Crystals that contain tungsten screened by basal-plane Drude plasma energy

We search 10 crystals that contain tungsten for a crystal whose basal-plane Drude plasma energy is 3.62 eV to within 0.10 eV. Each candidate is calculated separately with PBEsol, using GPAW 26.7.0. The Fermi velocity of each candidate is known from earlier calculations and is listed in the table below.

```
candidate,structure,mean Fermi velocity (×10⁵ m/s)
Ta2W,P-3m1,4.806
WMo,P4/nmm,5.268
WMoSiC,P3m1,4.358
NbWSiC,P3m1,2.985
Al2PtW,P4/mmm,6.310
PtWMo2,P4/mmm,6.011
TaWMo,P3m1,7.492
TiW2,I4/mmm,4.453
Ru2W,I4/mmm,2.401
Ta2CuW,P4/mmm,3.169
```

For crystals that contain tungsten, earlier results suggest that the basal-plane Drude plasma energy is mostly higher where the Fermi velocity is higher. We use this as a guide.

Al2PtW is the first candidate. Its result is 6.07 eV.

Since the result is above the target, the next candidate should have a lower Fermi velocity. We choose WMoSiC (4.358 ×10⁵ m/s), which gives 3.56 eV.

The result is within the tolerance, so this is the crystal we were looking for.